Matching a chosen band gap within crystals that contain hafnium

Of 11 crystals that contain hafnium, one is sought whose band gap is 3.336 eV, within 0.200 eV. Runs use AM05 in SIESTA, one candidate after another. The structures had been relaxed beforehand with r2SCAN.

The candidates, with their known mean atomic mass:

```
candidate	structure	mean atomic mass (u)
BaHfN2O8	P-3m1	39.3
HfTa2SiC4	P3m1	77.1
BaHfP2O8	P-3m1	42.1
ZrHf2O6	P-3m1	60.5
HfSiO4	P6_3mc	45.1
HfTi7Si8	Fmmm	46.1
KScHf2O6	Amm2	53.7
HfTa2Nb2C5	R-3m	78.6
BaHfSb2O8	P-3m1	57.3
HfMoN2	P-6m2	75.6
BaHfAs2O8	P-3m1	49.5
```

Earlier results suggest a rule for crystals that contain hafnium. Those with a higher mean atomic mass mostly show a smaller band gap, and the next candidate is picked accordingly.

1. First candidate: BaHfP2O8. It gives 4.363 eV.
2. Above the target, so the search moves to a higher mean atomic mass. BaHfAs2O8, with 49.5 u, gives 3.817 eV.
3. On a linear estimate the target needs a mean atomic mass of about 56.0 u. Among the remaining candidates, BaHfSb2O8 is closest at 57.3 u. Its result is 2.595 eV.
4. A straight line through the last two results puts the target at a mean atomic mass of about 52.6 u. Of those left, KScHf2O6 comes nearest (53.7 u) and gives 3.362 eV.

This is the crystal that was looked for, so the search ends here.